The density of Ba2VFeO6 (Pmm2) is to be brought to 6.9 g/cm³, within 0.1 g/cm³, by choosing the biaxial strain in the (100) plane. Each run is a PBEsol calculation in the unnamed code. Only -4.5, -3, -1.5 and 0 % may be used as settings for the runs.

The first run, at 0 %, gives 6.5 g/cm³. At present the value is too low. It is known that stretching a crystal usually lowers its density, so the search moves to -1.5 %. This gives 6.6 g/cm³. The step was in the correct direction yet fell short, so we move further, to -3 %, and obtain 6.7 g/cm³. Continuing in the same direction, at -4.5 % the result is 6.9 g/cm³. The result agrees with the target of 6.9 g/cm³ within the tolerance, so no further runs are needed.